The task is to identify which of 10 crystals of two elements reaches a shortest interatomic distance of 2.48 Å within 0.03 Å. Calculations with PBE in the unnamed code treat one candidate at a time.

The candidates and their known mean atomic mass are listed in the table below.

\begin{tabular}{lr}
\hline
candidate & mean atomic mass (u) \\
\hline
TiB2 (P6/mmm) & 23 \\
CdS (zinc blende) & 72 \\
CdTe (rock salt) & 120 \\
InP (wurtzite) & 73 \\
TlPt (P6/mmm) & 200 \\
PbS (zinc blende) & 120 \\
Tl2S (antifluorite) & 147 \\
AsN (CsCl type) & 44 \\
BaF2 (fluorite) & 58 \\
ZnS (P4\_2/mnm) & 49 \\
\hline
\end{tabular}

The choice of candidates is guided by earlier results for crystals of two elements, in which a higher mean atomic mass mostly coincides with a larger shortest interatomic distance.

For CdTe, the first candidate, the calculation gives 3.06 Å.

Because the result is too high, AsN is calculated next. Its mean atomic mass of 44 u is lower, and it yields 2.46 Å.

This crystal fulfils the condition, which concludes the search.